At which biaxial strain in the (0001) plane does the mean nearest-neighbour distance of Si2SnC3 (P3m1) reach 1.8267 Å, within 0.0009 Å? Calculations with revTPSS in VASP 6.6.1 can answer this. Runs were possible at a fixed set of settings only. These were -3, -2, -1 and 0 %.

We start at 0 %. The result is 1.8321 Å.

It is known that stretching a crystal usually moves its atoms apart. With the value too high, the search turns to −1 %. The result there is 1.8264 Å.

This is close enough to the target of 1.8267 Å. The search stops after two runs.